We want to find the share of Ti replaced by Zr that brings the Debye temperature of HfTiN2 (P2/m) to 570.1 K, with a tolerance of 3.0 K, using PET-OMat-S calculations in UPET. Only the settings 0, 33.3, 66.7 and 100 % are open to calculation, so the search proceeds over this list alone.

A first calculation at 33.3 % yields 552.6 K. This is too low, and a single run does not tell us which way to go, so we make a second run at 100 %. It gives 519.1 K.

That moved away from the target, so the next run is at 0 %, on the opposite side, and yields 571.2 K. This is within the tolerance of the target, so the search ends here. Interpolation between the calculated points puts the setting for exactly 570.1 K at roughly 2.0 %.

The following table brings the runs together in the order in which they were made, so the steps of the exercise can be followed at a glance.

```
share replaced (%)  elastic Debye temperature (K)
33.3                                        552.6
100                                         519.1
0                                           571.2
```